**Finding a crystal with a chosen band gap among crystals that contain selenium**

A band gap of 0.998 eV, to within 0.050 eV, is sought among 14 crystals that contain selenium. Each candidate in turn is calculated with r2SCAN+D3(BJ) in GPAW 26.7.0.

The mean atomic mass of each candidate is already known and is listed below.

| candidate | structure | mean atomic mass (u) |
|---|---|---|
| Ga2In2Te2SeS | Cm | 92 |
| TaW3Se8 | Pmm2 | 114 |
| W2TeSe3 | C2/m | 122 |
| ZrHfSnSe6 | P3m1 | 96 |
| Ga3InTe2SeS | Cm | 86 |
| GaSe | R-3m | 74 |
| Sb4Se3S3 | P2_1/m | 82 |
| GaIn3Se3S | P3m1 | 85 |
| W3MoTeSe3S4 | Pm | 95 |
| Ga8Se5S3 | Cm | 66 |
| TaSe2 | R3m | 113 |
| HfW2MoSe8 | P1 | 106 |
| Mo2TeSe3 | P-3m1 | 93 |
| Pt4Te3Se3S2 | P3m1 | 122 |

For crystals that contain selenium, previous results indicate that the mean atomic mass and the band gap tend to move in opposite directions, a higher mean atomic mass mostly accompanying a smaller band gap. The next candidate is chosen with this in mind. The first candidate is GaIn3Se3S, with a band gap of 0.933 eV. That falls short, so the next candidate is Sb4Se3S3, with a lower mean atomic mass of 82 u. The calculation gives 1.006 eV. Being within the tolerance, this crystal satisfies the search, and no further candidates are examined.